Problem: which of 10 crystals that contain titanium has an elastic constant C11 of 297 GPa, to within 20 GPa? We calculate the elastic constant C11 with PET-OMat-S in UPET, one candidate at a time.

Before starting, it helps to collect what earlier calculations tell us about the formation energy of each candidate:

```json
[
  {"candidate": "TiCdN2", "structure": "R-3m", "formation energy (eV/atom)": -0.57},
  {"candidate": "TiCoRuW", "structure": "P4mm", "formation energy (eV/atom)": -0.18},
  {"candidate": "TiMnTlPt", "structure": "F-43m", "formation energy (eV/atom)": -0.06},
  {"candidate": "Ti4CN3", "structure": "I4/mmm", "formation energy (eV/atom)": -1.58},
  {"candidate": "ZrTiIrMo", "structure": "F-43m", "formation energy (eV/atom)": -0.54},
  {"candidate": "Hf4Ti3C3N4", "structure": "I4mm", "formation energy (eV/atom)": -1.43},
  {"candidate": "TiPtSi4", "structure": "R-3m", "formation energy (eV/atom)": -0.36},
  {"candidate": "TiSn3S8", "structure": "R-3m", "formation energy (eV/atom)": -0.56},
  {"candidate": "Ti2CrN3", "structure": "I4/mmm", "formation energy (eV/atom)": -1.34},
  {"candidate": "TiTa2Ru3", "structure": "P4/mmm", "formation energy (eV/atom)": -0.45}
]
```

Earlier results for crystals that contain titanium show that those with a higher formation energy mostly have a lower elastic constant C11. We use this to decide which candidate to try next. Our first candidate, Ti4CN3, gives 535 GPa. The value exceeds the target. Next is TiCdN2, with a higher formation energy, namely −0.57 eV/atom. The calculation gives 361 GPa. Fitting a straight line to the last two results points to a formation energy of about −0.20 eV/atom. The nearest candidate left is TiCoRuW with −0.18 eV/atom, and we find 327 GPa. That is too high, so the next candidate has a higher formation energy: TiMnTlPt, with −0.06 eV/atom. It gives 61 GPa. At this point the search has to stop. We were aiming for 297 GPa, and the rule we followed, together with what the calculations gave, narrows the formation energy to between −0.18 eV/atom and −0.06 eV/atom. No untried candidate sits in that interval. Of all four runs, the one for TiCoRuW came nearest, at 327 GPa.